### On the share of Ga replaced by Al required for a chosen longitudinal speed of sound in Ga2Au (antifluorite)

At which share of Ga replaced by Al does the longitudinal speed of sound of Ga2Au (antifluorite) reach 4.194 km/s, within 0.070 km/s? Calculations with SevenNet-l3i5 in SevenNet 0.13.0 are used to find out. Runs can be performed at 0, 25, 62.5, 87.5 and 100 % and at no other settings.

Run one is made at 0 % and gives 2.830 km/s. A value too low at the extreme setting leaves settings on one side only. Of these, 62.5 % comes next. Its result is 3.543 km/s. The target has not yet been reached in this direction, so 100 %, further along, is tried next and gives 4.179 km/s. The target was 4.194 km/s. This result is within the tolerance, so no further run is needed.